Our target is a density of 6.987 g/cm³ for SnC (R3m), with a tolerance of 0.020 g/cm³. The quantity to vary is the biaxial strain in the (0001) plane. Calculations are done with PET-MAD-S 1.6+D3(BJ) in UPET. The allowed settings are -1.5, -0.75, 0, +0.75 and +1.5 %, and no others.

A first calculation at −0.75 % yields 6.901 g/cm³. We have a value that is too low. It is known that stretching a crystal usually lowers its density. That points the search toward −1.5 %. With −1.5 % we obtain 6.984 g/cm³. We are done. The setting −1.5 % gives 6.984 g/cm³, which meets the target of 6.987 g/cm³. In total we needed two runs.